The question here is which biaxial strain in the (001) plane brings the density of Al4CuRu (P4/nmm) to 4.70 g/cm³ within 0.01 g/cm³, and we address it with r2SCAN in the unnamed plane-wave code. Because the runs could be performed only at -2, -1, 0, +1 and +2 %, the search for the wanted value is restricted to these settings.

The first run, at 0 %, gives 4.66 g/cm³.

The value so far was too low. Because stretching a crystal usually lowers its density, the next run used −1 %, which gave 4.70 g/cm³. The result falls within the tolerance, which ends the search after two runs.